Selecting from crystals of space group Amm2 by minimum direct gap

This section searches 12 crystals of space group Amm2 for one with a minimum direct gap of 2.7 eV, within 0.1 eV, calculating one candidate at a time with r2SCAN+rVV10 in VASP.

For each candidate, earlier calculations provide the formation energy:

<table>
<tr><th>candidate</th><th>formation energy (eV/atom)</th></tr>
<tr><td>In4AsP3</td><td>-0.3457</td></tr>
<tr><td>GaB2As2P</td><td>0.2743</td></tr>
<tr><td>InB2PN2</td><td>-0.0834</td></tr>
<tr><td>CrMoO6</td><td>-1.7796</td></tr>
<tr><td>AlB5P3N3</td><td>-0.2029</td></tr>
<tr><td>AlBAsN</td><td>-0.6501</td></tr>
<tr><td>Ga2PN</td><td>-0.0511</td></tr>
<tr><td>CuAgC4N6</td><td>0.3009</td></tr>
<tr><td>WMo3O12</td><td>-2.1355</td></tr>
<tr><td>NaTa2AgO6</td><td>-2.6096</td></tr>
<tr><td>GaB5P3N3</td><td>-0.1519</td></tr>
<tr><td>InB5P3N3</td><td>0.0511</td></tr>
</table>

Among crystals of space group Amm2, a higher formation energy has mostly gone with a smaller minimum direct gap in earlier results, and the search uses this as a guide.

1. First comes In4AsP3, whose minimum direct gap comes out as 0.8 eV.
2. Too low. Moving to a lower formation energy, the next choice is NaTa2AgO6 (-2.6096 eV/atom), which yields 2.7 eV.

With this crystal found, the search is complete after two runs.